The minimum direct gap of Sr2HfTiO6 (P4/mmm) should come to 2.79 eV, within 0.01 eV. Calculations in GPAW with PBE show at which pressure this happens. Runs are possible only at 0, 5, 10, 15 and 20 GPa.

The first run, at 5 GPa, gives 2.60 eV. The value is too low. To learn which way it moves, we run at 15 GPa as well and obtain 2.73 eV. The linear estimate from the last two runs is about 19.6 GPa. We run at 20 GPa, the closest available setting, and get 2.78 eV. The target of 2.79 eV is reached at 20 GPa, where the value is 2.78 eV.